**The electron affinity across films with (010) faces that contain chlorine and how to hit a target**

Using Quantum ESPRESSO 7.5 with PBEsol, we calculate the electron affinity of 16 films with (010) faces that contain chlorine one at a time until one comes within 0.10 eV of 4.23 eV.

For reference, the following table lists the band gap of each candidate, taken from earlier calculations.

| candidate | crystal structure | film | band gap (eV) |
|---|---|---|---|
| Li2AgCl3(010) | Immm | 13.1 Å | 2.8 |
| K4NaCl5(010) | Immm | 9.2 Å | 4.9 |
| Cu2BrCl(010) | Pmc2_1 | 19.9 Å | 0.8 |
| Sr2ICl3(010) | – | 13 Å, I at the surface | 3.8 |
| SrCl2(010) | Pnnm | 6.6 Å | 5.1 |
| KClO3(010) | – | 8 Å, O at the surface | 5.0 |
| Rb2K3Cl5(010) | C2/m | 5.3 Å | 4.3 |
| Sr2BrCl3(010) | – | 13 Å, Br at the surface | 4.5 |
| Cs2BrClO6(010) | Cm | 6.4 Å | 4.4 |
| Li5BrCl4(010) | Immm | 10.3 Å | 4.9 |
| Si3GeCl(010) | – | 13 Å, H-capped, Cl at the surface | 0.4 |
| Bi4PClO4(010) | C2/m | 7.7 Å | 1.0 |
| K2SeCl2O5(010) | – | 11 Å, Se at the surface | 2.4 |
| K3Se2Cl3O7(010) | – | 8 Å, Se at the surface | 2.4 |
| Zn2NCl(010) | Pna2_1 | 3.6 Å | 1.9 |
| K3Na2Cl5(010) | Immm | 12.1 Å | 5.0 |

Among films with (010) faces that contain chlorine, earlier results indicate that the band gap and the electron affinity tend to move in opposite directions. This is used to guide the choice.

1. We begin with K3Se2Cl3O7(010), whose electron affinity comes out as 3.38 eV.
2. Too low, so a smaller band gap is called for. The next choice is Bi4PClO4(010), at 1.0 eV, and it yields 3.54 eV.
3. The last result is too low, which points to a crystal with a smaller band gap. For Si3GeCl(010), with 0.4 eV, we get 5.27 eV.
4. A linear estimate from the last two results points to a band gap near 0.8 eV. The nearest remaining candidate is Cu2BrCl(010), at 0.8 eV, which yields 4.26 eV.

That settles it: this is the crystal the search set out to find.